# Screening of crystals of three elements for a target effective hole mass

From 12 crystals of three elements, a crystal with an effective hole mass of 0.296 mₑ, within 0.040 mₑ, was sought. Each candidate was calculated individually with revTPSS in VASP. Previously calculated values of the band gap for the candidates are summarised below.

```
candidate,band gap (eV)
NbCoSi (half-Heusler),0.92
Yb4S3O (Pm-3m),2.07
GaAl3N4 (P-43m),3.33
GaAlAs2 (R3m),1.16
Al3Sb2As (P3m1),0.62
RbMgBi (P4/nmm),0.48
Si3SnO8 (C2/m),3.43
GaIn3S6 (R3),0.58
Yb4SO3 (Pm-3m),2.55
Al2AsP (R3m),1.38
SnSiO4 (Pmmm),1.66
Na3TaS4 (I-43m),2.29
```

The choice was guided by earlier results for crystals of three elements, in which a larger band gap mostly went with a larger effective hole mass.

1. For Si3SnO8, the first crystal calculated, the result was 1.299 mₑ.
2. The result was too high, so a crystal with a smaller band gap was chosen next: GaAlAs2, with a band gap of 1.16 eV. It gave 0.171 mₑ.
3. A straight line through the last two results placed the target at a band gap of about 1.41 eV. Of the remaining candidates, Al2AsP came closest (1.38 eV) and gave 0.299 mₑ.

This matched the target of 0.296 mₑ within the tolerance, so this crystal was the one being looked for.